At what biaxial strain in the (010) plane does NaLi2Sc3N3Cl3 (Cm) have a mean nearest-neighbour distance of 2.2996 Å, within 0.0040 Å? Calculations with PET-OMat-S in UPET 0.3.1 answer this. Runs exist for -1.2, 0, +1.2 and +2.4 % only.

Starting at 0 % yields 2.3094 Å. So far the result is too high, and stretching a crystal usually moves its atoms apart. The search therefore moves to -1.2 %, which gives 2.2914 Å. Between -1.2 % and 0 %, which are neighbours among the available settings, the result passes through 2.2996 Å, yet neither run lands within the tolerance. The search ends with -1.2 % as the closest, at 2.2914 Å. Interpolating linearly gives about -0.7 %.